Calculations with r2SCAN in GPAW, carried out for one candidate at a time, are used to find which of 11 crystals of space group I-42m that contain tellurium has a band gap of 1.059 eV within 0.050 eV.

Earlier calculations give the volume per atom of each candidate, as listed in the following table.

<table>
<tr><th>candidate</th><th>volume per atom (Å³)</th></tr>
<tr><td>ZnCu2GeTe4</td><td>27.081</td></tr>
<tr><td>In2CdTe4</td><td>35.864</td></tr>
<tr><td>NbCu3Te4</td><td>26.947</td></tr>
<tr><td>AlCd2CuTe4</td><td>30.971</td></tr>
<tr><td>CdAu2GeTe4</td><td>31.508</td></tr>
<tr><td>NaAlCd2Te4</td><td>34.575</td></tr>
<tr><td>Ag2HgSiTe4</td><td>31.532</td></tr>
<tr><td>Au2HgSiTe4</td><td>30.950</td></tr>
<tr><td>ZnCu2SiTe4</td><td>26.500</td></tr>
<tr><td>Li2CdGeTe4</td><td>31.151</td></tr>
<tr><td>CoCu2GeTe4</td><td>26.430</td></tr>
</table>

Among crystals of space group I-42m that contain tellurium, a larger volume per atom has in earlier results mostly gone together with a larger band gap, and the selection follows this relation.

Au2HgSiTe4 is taken first and gives 0.000 eV. This is too low, so a crystal with a larger volume per atom is taken next: In2CdTe4, whose volume per atom is 35.864 Å³. It gives 1.018 eV. This crystal is therefore the one sought, and the search ends.